Target density of HfO2 (fluorite) and the pressure that yields it

Calculations with r2SCAN in the unnamed code determine at which pressure the density of HfO2 (fluorite) comes to 10.97 g/cm³ within 0.02 g/cm³. The available settings are limited to 0, 1.8, 3, 4.2, 18, 50 and 75 GPa.

Our starting point is 0 GPa, with a result of 10.80 g/cm³. The current value is too low. Since pressure raises the density, the next run uses 4.2 GPa and gives 10.96 g/cm³. This value is within the tolerance, which ends the search.